Calculations with PBEsol in VASP 6.6.1 are used to find the strain along [001] under uniaxial stress that brings the uniaxial stress of Cd2HgTe2S (Imm2) to -0.17 GPa within 0.04 GPa. Only the following settings can be evaluated: -1.6, -0.8, +0.8 and +1.6 %.

An initial run is made at -1.6 % and gives -0.36 GPa. With the result too low, the next setting is chosen on the side indicated by physics: more stretching needs more tensile stress. The run at +0.8 % returns 0.19 GPa. A straight line through the last two runs reaches the target at about -0.77 %. The nearest available setting is -0.8 %, which gives -0.18 GPa. This is within the tolerance of the target, and the search ends.